Dependence of the volume per atom of GaInTeSe (P2/m) on strain along [001] under uniaxial stress

At which strain along [001] under uniaxial stress does the volume per atom of GaInTeSe (P2/m) come to 25.92 Å³, within 0.02 Å³? We answer this with r2SCAN calculations in VASP. Calculations are available only at -1.6, -0.8, 0, +0.8 and +1.6 %.

A first run at 0 % returns 25.82 Å³. It is known that stretching a crystal usually gives it more volume. As the result was too low, the search moved to +0.8 % and obtained 25.92 Å³. The result meets the target of 25.92 Å³ within the tolerance, ending the search after two runs.